Calculations with LDA in GPAW were used to find at which pressure the lattice parameter c of ZnAlGaS4 (I-4) came to 10.2328 Å, within 0.0050 Å. The runs were restricted to the following settings: 0, 0.5, 1 and 2 GPa.

A first calculation at 0.5 GPa yielded 10.2544 Å. It was known that pressure usually shortens the lattice parameters. As the value was too high, 1 GPa was chosen next, and it gave 10.2300 Å. With this value inside the tolerance, the search was complete after two runs. Interpolated between the runs, 10.2328 Å itself would have been obtained at about 0.943 GPa.